We are given 11 crystals of space group R-3m that contain carbon and need one with a density of states near the Fermi level of 0.25 states/eV per atom, to within 0.01 states/eV per atom. Candidates are calculated one by one using PBE in SIESTA 5.4.2. From earlier calculations we already have the mean nearest-neighbour distance for every candidate:

```
candidate  mean nearest-neighbour distance (Å)
ZrMoC2                                  2.2405
ZrWC2                                   2.2386
TiVC2                                   2.1115
Ta2NbW2C5                               2.2076
V2CO                                    2.0577
Ta5Al2C3                                2.3279
Zr4C3N                                  2.3203
Ti2CN                                   2.1460
NbVC2                                   2.1502
Au4C3                                   2.1231
ZrHf4C5                                 2.3316
```

Among crystals of space group R-3m that contain carbon, earlier results show that the density of states near the Fermi level is mostly lower where the mean nearest-neighbour distance is larger. This rule guides the search.

1. To start, we take NbVC2, which gives 0.45 states/eV per atom.
2. To bring the result down, the search picks a crystal with a larger mean nearest-neighbour distance: Zr4C3N (2.3203 Å). It gives 0.16 states/eV per atom.
3. From a linear estimate, the target corresponds to a mean nearest-neighbour distance near 2.2675 Å. The closest remaining crystal is ZrMoC2, at 2.2405 Å, and its result is 0.33 states/eV per atom.

After three runs, the search stops. Given the results and the guiding rule, the wanted crystal should have a mean nearest-neighbour distance between 2.2405 Å and 2.3203 Å, yet no candidate still untried lies in that range. Of all the crystals computed, ZrMoC2 came closest, with 0.33 states/eV per atom.